### Tuning the minimum direct gap of KMoS2 (P-1) by strain along [100] under uniaxial stress

The question here is which strain along [100] under uniaxial stress gives KMoS2 (P-1) a minimum direct gap of 0.898 eV, within 0.005 eV, and we settled it with PBEsol calculations in GPAW. The available runs are restricted to -2, -1, 0, +1 and +2 %, and intermediate settings were not computed.

Starting at 0 %, we obtain 0.874 eV.

That falls short of the target. To learn which way to move, we ran a second calculation at -1 %, with a result of 0.899 eV. The target, 0.898 eV, is thus reached within the tolerance after two runs, and the search ends.